A crystal with an ionisation energy of 7.05 eV within 0.10 eV is sought among 15 films that contain aluminium. The calculations, performed one candidate at a time, employ PBE in VASP 6.6.1. Earlier calculations provide the band gap for every candidate, as summarised in the following table.

| candidate | crystal structure | film | band gap (eV) |
|---|---|---|---|
| AlGaO3(100) | C2/m | 17.9 Å | 3.1 |
| Al2GaP3(100) | I-4m2 | 7.8 Å | 1.4 |
| Al3In2As3P2(11-20) | R3m | 6.2 Å | 0.6 |
| AlGa2P2N(010) | Cm | 3.7 Å | 2.2 |
| Al2Ga2SiO8(001) | C2/m | 7.5 Å | 1.5 |
| Al4SbAsP2(010) | Cm | 10.1 Å | 0.7 |
| Sc2Al3N5(11-20) | – | 8 Å, Sc at the surface | 1.9 |
| BaAl2Si2(010) | Pnma | 8.5 Å | 0.5 |
| AlInCu2Se4(11-20) | P-3m1 | 7.9 Å | 1.6 |
| Al3BP4(010) | Cm | 3.7 Å | 1.8 |
| HfAl2CdO6(11-20) | P-3m1 | 3.4 Å | 2.8 |
| AlInAsP(11-20) | R3m | 6.2 Å | 0.5 |
| AlCuS2(110) | I-42d | 5.7 Å | 1.1 |
| Ga3AlN4(010) | Cm | 6.4 Å | 1.9 |
| Al3Ga2As2P3(11-20) | R3m | 5.9 Å | 0.5 |

Within films that contain aluminium, a larger band gap has mostly been found together with a higher ionisation energy in previous results, and this observation informs which candidate is examined next.

The search starts with BaAl2Si2(010), which gives 3.68 eV.

The result being too low, the search proceeds to AlGaO3(100), whose band gap of 3.1 eV is larger. It returns 7.07 eV.

This crystal is therefore the one sought, and the search ends after two runs.